For ScBiTeO2 (I4mm), which biaxial strain in the (110) plane gives a volume per atom of 17.102 Å³, to within 0.040 Å³? Calculations with PBEsol, run in VASP, will tell us. The runs are restricted to -3, -2, -1 and 0 %, and no other settings can be used.

We start at 0 %, which gives 17.835 Å³. The value so far is too high. Since stretching a crystal usually gives it more volume, the next setting should be −2 %, which gives 17.323 Å³. From a straight line through the two most recent points, the target lies near −2.9 %. At −3 %, the nearest available setting, the result is 17.076 Å³. This meets the target: at −3 %, the result is 17.076 Å³. The search took three runs.